**Matching a prescribed elastic constant C12 within a set of crystals of space group F-43m that contain tin**

To find which of 12 crystals of space group F-43m that contain tin reaches an elastic constant C12 of 56.2 GPa within 4.0 GPa, the candidates are calculated one by one with PET-OMAD-S in UPET. Earlier calculations give the mean nearest-neighbour distance of each candidate, as listed below.

```
candidate	mean nearest-neighbour distance (Å)
Na2AuSn	3.001
MgInAgSn	3.054
TiSn5N8	2.067
HfSn5N8	2.113
Li2AuSn	2.785
ZrSn5N8	2.120
GeSn5N8	2.053
MgCdAgSn	3.004
LiAgPtSn	2.769
MgAgAuSn	2.909
CsRbSnBr6	2.881
Na2AgSn	3.036
```

Within crystals of space group F-43m that contain tin, earlier results show that the elastic constant C12 is mostly lower where the mean nearest-neighbour distance is larger. This tendency guides the selection.

First, Na2AuSn is calculated, giving an elastic constant C12 of 37.7 GPa. To bring the value up, the next candidate is Li2AuSn, whose mean nearest-neighbour distance is smaller at 2.785 Å. The result is 58.0 GPa. With this result inside the tolerance, the search among crystals ends after two runs.